We look for a crystal among 11 crystals that contain tellurium whose density is 5.719 g/cm³, to within 0.100 g/cm³. Each candidate is calculated separately with MS2, using GPAW.

Before the search, the mean atomic mass of each candidate is available. The values are these:

```
candidate,structure,mean atomic mass (u)
ZnTe,zinc blende,96
CdTe,zinc blende,120
AgTe,zinc blende,118
HgTe,zinc blende,164
BeTe,zinc blende,68
Sn2Pb2TeSe2S,P4/mmm,121
Hg4TeSeS2,Cm,134
Sn3Te2Se,P-3m1,115
CaTe,rock salt,84
ScRhTe,half-Heusler,92
PbTe,rock salt,167
```

Earlier results for crystals that contain tellurium show that those with a higher mean atomic mass mostly have a higher density. This guides the choice of the next candidate.

We begin with Sn3Te2Se. Result: 6.508 g/cm³. We are above the target and go to a lower mean atomic mass: the calculation for ZnTe, with a mean atomic mass of 96 u, yields 5.749 g/cm³. The search is complete: this is the crystal we were after, found after two runs.